## Finding the biaxial strain in the (001) plane that gives CdAuPdPt (P2/m) a chosen Fermi velocity

At what biaxial strain in the (001) plane does the Fermi velocity of CdAuPdPt (P2/m) reach 5.64 ×10⁵ m/s, within 0.02 ×10⁵ m/s? We answer this with calculations using PBEsol in VASP. Only the following settings are available for runs: -1.5, 0, +1.5 and +3 %.

The first run, at +1.5 %, gives 5.70 ×10⁵ m/s. The first value lies above the target. To learn which way to move, we add a run at -1.5 %, giving 6.04 ×10⁵ m/s.

Wrong direction. A run at +3 %, on the other side, yields 5.59 ×10⁵ m/s. Between +1.5 % and +3 %, which are adjacent settings, the result crosses the target of 5.64 ×10⁵ m/s. Neither of them is within the tolerance, however. Of the two, +3 % comes closest with 5.59 ×10⁵ m/s. Drawing a straight line between the two results, we would expect the target at about +2.3 %.